Question: what biaxial strain in the (100) plane gives Co2NiRuSi8 (C2/m) a strain normal to the plane of -1.86 %, within 0.20 %? The runs below use PET-OMat-S as implemented in UPET. I can run calculations only at the following settings: -2, -1, +1 and +2 %.

Run one, at -2 %: 2.91 %.

The value so far is too high. Since a crystal that is stretched in a plane usually gets thinner across it, I moved to -1 %, which gives 1.39 %.

Drawing a straight line through the last two results puts the target near +1.1 %. At +1 %, the nearest setting, I obtain -1.05 %.

A linear estimate from the two latest runs gives about +1.7 %. The closest setting I can use is +2 %. It gives -1.98 %.

This meets the target within the tolerance, which ends the search after four runs.

Below are the runs described above, listed from first to last.

\begin{tabular}{lr}
\hline
strain (\%) & normal strain (\%) \\
\hline
-2 & 2.91 \\
-1 & 1.39 \\
1 & -1.05 \\
2 & -1.98 \\
\hline
\end{tabular}